Which of 10 crystals that contain sodium has a band gap of 2.9 eV? A deviation of up to 0.2 eV is accepted. The band gap is computed with HSE06@PBE in GPAW, for one crystal after another. The structures used here come from a prior relaxation with PBE. Each candidate's mean atomic mass is available before the search starts. The values are as follows.

```
candidate  structure  mean atomic mass (u)
NaLaTeSe         R3m                 92.12
K2NaInAs2       Ibam                 60.97
NaBiS2          R-3m                 74.02
NaLaSn2O6     P4/mmm                 49.53
NaH        rock salt                 12.00
Na2WO4        spinel                 41.97
NaAg3I4        P-43m                106.78
Na2CaOF2      P4/mmm                 23.34
Na2AuSb         Cmcm                 91.18
NaBr       rock salt                 51.45
```

In earlier results for crystals that contain sodium, the mean atomic mass and the band gap mostly move in opposite directions. Candidates with a higher mean atomic mass are therefore expected to have a smaller band gap. This guides the choice.

The first candidate is Na2CaOF2. Its band gap comes out as 3.8 eV. This result is too high. The next candidate therefore has a higher mean atomic mass. It is Na2WO4, with a mean atomic mass of 41.97 u. Its result is 6.5 eV. Na2WO4 breaks the expected tendency. Its result is further from the target than before. The mean atomic mass is therefore not the only factor. Since the value is too high, the next crystal needs a higher mean atomic mass. NaAg3I4 has a mean atomic mass of 106.78 u. Its calculated value is 2.9 eV. The sought crystal has been found. No further candidates are checked.